This search aims to find which of 9 crystals of space group P3m1 reaches a density of 5.96 g/cm³, to within 0.09 g/cm³. The calculations use PET-MAD-S 1.6 in UPET, one crystal after another.

For every candidate, the mean atomic mass is known in advance and given in the following table.

```
candidate	mean atomic mass (u)
AlGa4InSb6	95.9
Ti2AlAg	57.6
In3AsP2	80.2
Hg2TeSe	151.9
ZrSi4C5	26.4
Zn3SeS2	56.5
InAlSb2	96.3
ScAlB2N4	18.7
Cd2HgTeS2	102.9
```

For crystals of space group P3m1, previous calculations show that those with a higher mean atomic mass usually also have a higher density, and the search makes use of this trend.

1. To start with, InAlSb2 is calculated and gives 4.97 g/cm³.
2. Being too low, the result points towards a higher mean atomic mass, so Hg2TeSe is tried next. Its mean atomic mass is 151.9 u, and it yields 7.72 g/cm³.
3. A linear estimate places the target at a mean atomic mass of around 116.3 u, so the next candidate is Cd2HgTeS2, whose mean atomic mass is 102.9 u. It gives 5.96 g/cm³.

This result is close enough to the target of 5.96 g/cm³, which makes this crystal the one sought.